Screening crystals that contain selenium for a wanted value of minimum direct gap

Here I look among 11 crystals that contain selenium for one with a minimum direct gap of 1.0 eV within 0.1 eV, calculating each candidate in turn with revTPSS in VASP. All structures were first relaxed with r2SCAN, and I used them as they were.

The mean atomic mass of each candidate is already known and listed below.

```
candidate,structure,mean atomic mass (u)
AgBiSe2,R-3m,118.70
SnPb2Te2Se,Imm2,144.55
GePbSb2TeSe4,Cm,107.43
MgCdSeS,Pmm2,61.94
La2ScAlSe6,Fm-3m,82.36
CdSnTeSe,Ima2,109.42
Mg5Zn3Se4S4,Cm,47.61
Pb2SeS,R-3m,131.36
Pb4SeS3,Pmmm,125.49
ZnCd2Se2S,Cm,80.03
Na3SbSe4,I-43m,63.33
```

I choose using a trend from earlier results for crystals that contain selenium: where the mean atomic mass is higher, the minimum direct gap is mostly smaller. I start with Na3SbSe4, whose minimum direct gap comes out as 1.3 eV. To bring the value down I need a higher mean atomic mass, so I calculate La2ScAlSe6 (82.36 u) and find 0.8 eV. A straight line through the last two results puts the target at a mean atomic mass of about 74.75 u. Of the crystals left, ZnCd2Se2S comes nearest (80.03 u), and it gives 1.0 eV. The result is within the tolerance, so this is the crystal I wanted.